# Searching over the biaxial strain in the (001) plane for a wanted mean nearest-neighbour distance of Si5Ge3C2 (I-4m2)

We look for the biaxial strain in the (001) plane at which Si5Ge3C2 (I-4m2) has a mean nearest-neighbour distance of 2.189 Å. A result within 0.002 Å of this counts as a match. All runs use PBE in Quantum ESPRESSO. Only the following settings are open to us for calculations: 0, +1, +2 and +3 %. Any answer must come from one of these.

As a starting point we choose 0 %, and the calculation gives 2.155 Å. At this point the result is too low. Here a basic fact helps us: stretching a crystal usually moves its atoms apart. Following it, we choose +1 % for the next run and obtain 2.167 Å. A linear estimate from the last two runs puts the target at about +2.8 %. The nearest setting we can use is +3 %, which gives 2.189 Å. This is close enough to the target of 2.189 Å, so the search ends after three runs.